We searched 11 crystals of space group C2/m for a volume per atom of 9.765 Å³ within 0.500 Å³, running LDA in SIESTA on one candidate at a time.

Below is the mean atomic mass of each candidate, which was known before the search.

```
candidate   mean atomic mass (u)
NiAsSe3                    74.11
Si6GeSnO16                 25.66
YScAl2N4                   30.48
VPt2Te2Se4                112.47
Zr3HfSe8                   90.33
RuSe4                      83.39
CoHgPd2O4                  67.04
AlInCu2O4                  41.61
ScB3N4                     16.68
Ti4Pb2O9F2                 46.34
Sc3AlN4                    27.23
```

Among crystals of space group C2/m, earlier results had shown that the volume per atom was mostly larger where the mean atomic mass was higher. We used this to pick candidates.

The volume per atom of YScAl2N4, the first candidate, was 10.353 Å³. This was too high, so the next candidate had a lower mean atomic mass: Sc3AlN4, at 27.23 u. It gave 10.282 Å³. Since the result was too high, we chose Si6GeSnO16, with a lower mean atomic mass of 25.66 u. It gave 8.403 Å³. The search closed after three runs without a result. Judged by the values obtained and the rule guiding the search, the mean atomic mass sought lay between 25.66 u and 27.23 u. None of the candidates not yet computed fell within those limits. The closest value was 10.282 Å³, for Sc3AlN4.